# Finding the biaxial strain in the (100) plane that gives AlGa6N7 (C2/m) the volume per atom we want

We want to find the biaxial strain in the (100) plane at which AlGa6N7 (C2/m) has a volume per atom of 9.54 Å³, give or take 0.01 Å³. To get there, we run SevenNet-l3i5 in SevenNet. The runs are limited to -0.5, 0, +0.5 and +1 %, with nothing in between.

Starting at 0 %, we get 9.57 Å³. The value so far is too high, and we know that stretching a crystal usually gives it more volume. That points us to -0.5 %, which gives 9.54 Å³. That's within the tolerance of the target, so we can stop here.